Suppose an effective electron mass of 0.863 mₑ is required, within 0.060 mₑ. Which of 16 crystals of space group P2 provides it? We calculate candidates one at a time, using VASP 6.6.1 with PBE.

From earlier calculations we already have the band gap for every candidate:

```
candidate	band gap (eV)
HfSiGeSe6	0.693
SiGeSnO6	2.759
ZrTi2GeO8	2.670
MgHfTa2O8	3.901
CdHgTeS	0.427
SiGe2PbO8	0.815
MgZnMo2O8	2.357
HfSiGePbO8	1.170
HfSiSnO6	3.373
Li2ZnSi2O6	4.027
ZrSn3O8	2.099
LuYTaNbO8	3.571
HfSi3O8	4.699
HfTa2ZnO8	3.667
Hf2SiSnO8	3.583
ZrTiGe2O8	2.525
```

Here we rely on earlier results for crystals of space group P2, in which a larger band gap mostly goes together with a larger effective electron mass.

To start, we take MgHfTa2O8, which gives 1.348 mₑ.

Too high, then. Next is HfSiSnO6, whose band gap of 3.373 eV is smaller, and it yields 0.850 mₑ.

Here we have found the crystal in question, and no further run is needed.